Determination of the strain along [100] under uniaxial stress at which Ga2AsP (Cmm2) attains a specified minimum direct gap

The aim is a minimum direct gap of 1.93 eV (tolerance 0.01 eV) for Ga2AsP (Cmm2), to be reached by adjusting the strain along [100] under uniaxial stress. All runs are carried out with GPAW at the HSE06@PBE level. The crystal structures were relaxed beforehand with PBEsol. The available settings are restricted to -3, -2, -1 and 0 %.

At 0 %, a value of 1.98 eV is obtained. At the outermost setting used in the first run, the value came out too high, which leaves only the settings on one side. Of these, -2 % is taken next and gives 1.93 eV. The tolerance is met, and no further runs are needed. In all, two runs were made.